**Matching a required density within a set of crystals of space group P4/mmm**

Calculations with HSE12s in the unnamed code are used to find, among 11 crystals of space group P4/mmm, one whose density equals 5.921 g/cm³ within 0.400 g/cm³. One candidate is calculated at a time.

The mean atomic mass, known for all candidates, is given in the table below.

| candidate | mean atomic mass (u) |
|---|---|
| Al4GaIr5 | 113.9 |
| Al3NiAg2 | 59.2 |
| BaYFe2O5 | 46.4 |
| Al3NiCu2 | 44.5 |
| Nb3In | 98.4 |
| Ta3In | 164.4 |
| In4CoPd | 104.1 |
| Al3NiRu2 | 57.0 |
| InMo3 | 100.7 |
| Sr2Ti2O5 | 39.0 |
| Pt2B | 133.7 |

For crystals of space group P4/mmm, earlier results indicate that mean atomic mass and density mostly rise together. Candidates with a higher mean atomic mass are therefore expected to have a higher density.

1. For Al3NiRu2, the first crystal calculated, the density is 7.471 g/cm³.
2. To bring the result down, a crystal with a lower mean atomic mass is chosen, namely Sr2Ti2O5 at 39.0 u, and it yields 5.068 g/cm³.
3. The straight line through the two most recent results reaches the target at a mean atomic mass of about 45.4 u. Al3NiCu2, whose mean atomic mass of 44.5 u is nearest, yields 5.823 g/cm³.

As the result falls within the tolerance, this crystal is the one the search was for.